# Selecting one of the crystals of three elements by volume per atom

The aim was to find, among 13 crystals of three elements, one whose volume per atom is 16.9 Å³ to within 0.4 Å³. I used PBE in VASP 6.6.1 and calculated one candidate at a time. The mean atomic mass of each candidate is already known and is listed below.

| candidate | structure | mean atomic mass (u) |
|---|---|---|
| Mn2GaCu3 | P6_3/mmc | 62 |
| MnCu7Sb4 | Amm2 | 82 |
| GaAuSe2 | C2/m | 106 |
| TmMn4B4 | P4_2/n | 48 |
| CoNiPt2 | Cmmm | 127 |
| AlPO4 | P2_1 | 20 |
| HfTaC2 | R-3m | 96 |
| Ti5CN4 | Immm | 31 |
| NbCrO4 | Cmcm | 35 |
| Sc2VC4 | Ibam | 27 |
| CuAu2Ge3 | P-3m1 | 113 |
| Tm3Mn4Cd4 | Immm | 107 |
| LuCoGe3 | Cmmm | 90 |

For crystals of three elements, earlier results indicate that a higher mean atomic mass mostly goes with a larger volume per atom, and I chose the candidates with this in mind.

1. The first candidate is Tm3Mn4Cd4, and its volume per atom comes out as 21.4 Å³.
2. That is too high, so I turned next to a crystal with a lower mean atomic mass: Mn2GaCu3, whose mean atomic mass is 62 u. It gives 13.4 Å³.
3. A straight line through the last two results puts the target at a mean atomic mass of about 82 u. Of the remaining candidates, MnCu7Sb4 comes nearest, at 82 u. It gives 16.8 Å³.

This crystal meets the target of 16.9 Å³, and I ended the search here.